We seek, among 15 films with (100) faces that contain oxygen, a crystal whose electron affinity equals 2.1 eV to within 0.2 eV. Each candidate is computed in turn with r2SCAN+rVV10 in VASP 6.6.1. The structures used here come from relaxations with PBE.

From earlier calculations, the band gap of every candidate is already known and is given in the following table.

| candidate | crystal structure | film | band gap (eV) |
|---|---|---|---|
| ZrGeO4(100) | I-4m2 | 7.7 Å | 3.21 |
| Al2O3(100) | C2/m | 17.4 Å | 4.91 |
| NbVO4(100) | Imm2 | 8.0 Å | 0.27 |
| Sr2MgB2O6(100) | C2/m | 12.0 Å | 3.90 |
| ZrO2(100) | P4_2/nmc | 9.1 Å | 3.34 |
| SnO2(100) | – | 7 Å, O at the surface | 1.92 |
| Ti2SO3(100) | – | 9 Å, S at the surface | 0.35 |
| SnSiO4(100) | – | 9 Å, O at the surface | 2.37 |
| HfSnO4(100) | C2/m | 10.5 Å | 2.09 |
| TiO2(100) | P4_2/mnm | 11.6 Å | 2.42 |
| TiSiO4(100) | Cmmm | 12.6 Å | 1.76 |
| AlNO4(100) | I-4 | 6.9 Å | 2.69 |
| HfO2(100) | P4_2/nmc | 9.0 Å | 3.57 |
| Hf2SeO3(100) | – | 10 Å, Se at the surface | 0.59 |
| SiSnSeO3(100) | – | 9 Å, Se at the surface | 0.55 |

Among films with (100) faces that contain oxygen, a larger band gap has mostly gone with a smaller electron affinity in earlier results. The choice of candidates follows this trend.

Starting with Sr2MgB2O6(100) yields 0.8 eV. A smaller band gap is needed, and AlNO4(100) (2.69 eV) is calculated next, returning 4.6 eV. Linear estimation from the latest pair suggests a band gap near 3.49 eV, so HfO2(100) (3.57 eV) is next, yielding 1.7 eV. From a straight line through the two latest points, the target lies near a band gap of 3.45 eV. We calculate ZrO2(100), at 3.34 eV, and obtain 2.0 eV. With this, the crystal sought is found after four runs.